We want the biaxial strain in the (100) plane at which the volume per atom of VMnB4 (Pmmm) comes to 7.72 Å³, give or take 0.03 Å³. Calculations with MACE-MPA-0 in MACE should tell us. We can run the calculations at -2.4, -1.2, 0, +1.2 and +2.4 % and at no other settings.

First up is 0 %, giving 7.60 Å³. So far the result is too low. We know that stretching a crystal usually gives it more volume, so that points to +1.2 % as the next setting. It gives 7.74 Å³.

That result is within the tolerance, which wraps up the search after two runs. For the record, an interpolation between runs puts exactly 7.72 Å³ at about +1.03 %.